**Identification of a crystal of prescribed density of states near the Fermi level among crystals of space group P-4m2**

Which of 10 crystals of space group P-4m2 has a density of states near the Fermi level of 0.12 states/eV per atom, within 0.02 states/eV per atom? The density of states near the Fermi level is calculated with PBE in VASP 6.6.1, one candidate at a time. The crystal structures were relaxed beforehand with PBEsol.

The following table gives the mean atomic mass, already known, for every candidate.

| candidate | mean atomic mass (u) |
|---|---|
| Al2Ni3Cu3 | 52.59 |
| Al3Ga3Cd2 | 64.37 |
| Fe2Co3Ni3 | 58.07 |
| Si2GeC | 35.20 |
| Y2Ti2S3O3 | 41.77 |
| Mn3In2Re3C2 | 97.71 |
| RbCrCuN2 | 45.80 |
| Co2Ni3Ru3 | 74.64 |
| Fe2Co3Pd3 | 75.97 |
| Fe2Co3Pt3 | 109.22 |

For crystals of space group P-4m2, a higher density of states near the Fermi level has mostly been found together with a higher mean atomic mass in earlier results, and candidates are chosen on this basis.

For Co2Ni3Ru3, the first candidate, a density of states near the Fermi level of 1.48 states/eV per atom is calculated. As the value lies above the target, Si2GeC is selected, having a lower mean atomic mass of 35.20 u. It gives 0.11 states/eV per atom. This crystal is accordingly taken as the one that was looked for, and no further crystals are examined.